# A search of crystals that contain aluminium by minimum direct gap

The question is which of 12 crystals that contain aluminium has a minimum direct gap of 1.62 eV, within 0.10 eV. I calculated the minimum direct gap for one candidate at a time, with WC in Quantum ESPRESSO. Before these calculations, the structures were relaxed with r2SCAN.

For all candidates, the mean atomic mass is known beforehand:

| candidate | structure | mean atomic mass (u) |
|---|---|---|
| Al3Ga5N8 | P3m1 | 34 |
| Sc5Al3N8 | R-3m | 26 |
| LaSc2AlO6 | R3 | 35 |
| Al3GaAs3P | R3m | 51 |
| Al4SbAs3 | Amm2 | 57 |
| CsAlC2O6 | R-3 | 28 |
| SrAlGeH | P3m1 | 47 |
| Al3InP4 | I-42m | 40 |
| AlGa3TlP5 | R3m | 60 |
| AlBN2 | R3m | 16 |
| Al3InSb4 | I-42m | 85 |
| Al2CuAgO4 | P-6m2 | 36 |

Earlier results for crystals that contain aluminium show that those with a higher mean atomic mass mostly have a smaller minimum direct gap. I used that to choose among the candidates. The search began with Al2CuAgO4. That gives 1.92 eV. That is too high. So the next candidate has a higher mean atomic mass: Al3InP4, at 40 u. It gives 1.60 eV. That settles it, after two runs in total.